Pressure as a control on the Fermi velocity of LaS (rock salt)

This section traces a search for the pressure at which the Fermi velocity of LaS (rock salt) equals 7.110 ×10⁵ m/s, within 0.020 ×10⁵ m/s, based on AM05 calculations performed in Elk. All calculations start from crystal structures that were first relaxed with PBEsol. No settings other than 0, 1.5, 3, 4.5 and 6 GPa were considered in the runs.

We begin at 0 GPa, where the calculation yields 6.995 ×10⁵ m/s. With the extreme setting already giving too low a value, the search can only proceed in one direction. The next run therefore uses 3 GPa, and the value it gives is 7.238 ×10⁵ m/s. From a linear estimate based on the last two runs, the target should lie near 1.4 GPa. A run at the nearest available setting, 1.5 GPa, gives 7.121 ×10⁵ m/s. That result is close enough to the target, so no further runs are needed. In total the search took three runs.